**Setting the lattice parameter a of CoCu2 (I4/mmm): a search over share of Cu replaced by Fe**

Target: a lattice parameter a of 2.4684 Å for CoCu2 (I4/mmm), within 0.0030 Å. Variable: share of Cu replaced by Fe. Method: SevenNet-l3i5 in SevenNet. Runs are available only at 0, 5.56, 10 and 25 %.

At 10 % the result is 2.5007 Å.

This is above the target. To find which way to go, a second run follows at 0 %. It gives 2.4699 Å.

This meets the target of 2.4684 Å within tolerance, so no further runs are needed.